### Solving for pressure at a prescribed Fermi velocity of PdTe2 (CdI2 type)

Target: a Fermi velocity of 6.490 ×10⁵ m/s within 0.020 ×10⁵ m/s for PdTe2 (CdI2 type). Variable: pressure. Calculations: WC+SOC, FLEUR. The crystal structures were relaxed beforehand with PBEsol. Only the settings 0, 1, 2 and 3 GPa are available for calculation.

First run, at 0 GPa: 6.348 ×10⁵ m/s. The starting setting was at one end of the range, and it fell short. Hence only settings on the opposite side are left, and 2 GPa is tried next, giving 6.611 ×10⁵ m/s. Estimate (straight line, last two runs): 1.1 GPa. Available setting closest to it: 1 GPa, with 6.476 ×10⁵ m/s. That meets the target of 6.490 ×10⁵ m/s within the tolerance, so no further run is needed.